Search among 9 crystals of two elements for a maximum atomic spin moment of 3.4 μB, tolerance 0.1 μB. Method: PBEsol+SOC in VASP, one candidate per run. All geometries come from a prior relaxation with PBEsol.

Density of states near the Fermi level for each candidate, known from earlier calculations:

| candidate | structure | DOS within 0.2 eV of the Fermi level (states/eV per atom) |
|---|---|---|
| MnS | wurtzite | 0.478 |
| MnCd2 | P4/mmm | 0.688 |
| Ti2Co | I4/mmm | 0.892 |
| MnFe | R-3m | 1.598 |
| MnSn2 | P4/mmm | 0.701 |
| CoSb | P6/mmm | 0.757 |
| MnFe | CsCl type | 1.142 |
| Fe3Sn | Cu3Au type | 0.922 |
| AlFe3 | Fm-3m | 0.878 |

The choice follows a trend seen in earlier results. For crystals of two elements, those with a higher density of states near the Fermi level mostly have a smaller maximum atomic spin moment. Run 1 is CoSb. The maximum atomic spin moment comes out at 0.3 μB. The result is below target. We move to a lower density of states near the Fermi level and pick MnS (0.478 states/eV per atom). Result: 4.3 μB. Too high. Next is a crystal with a higher density of states near the Fermi level: MnCd2, at 0.688 states/eV per atom. It gives 3.4 μB. This is the crystal that was looked for. The search ends after three runs.